## Search over thickness of a film with (0001) faces for a set electron affinity of SiO2 (P3_221)

The question is which thickness of a film with (0001) faces brings the electron affinity of SiO2 (P3_221) to 4.410 eV, within 0.010 eV. Calculations with r2SCAN in the unnamed plane-wave code answer it. The available settings are 7.3, 9.1, 10.9 and 12.7 Å. No others can be run.

Starting at 9.1 Å yields 4.260 eV. This undershoots the target. A second setting, 12.7 Å, tests the direction. The result is 4.191 eV. The last step went the wrong way. The next run is at 7.3 Å, on the other side. It gives 4.414 eV. This matches the target within the tolerance. The search ends here.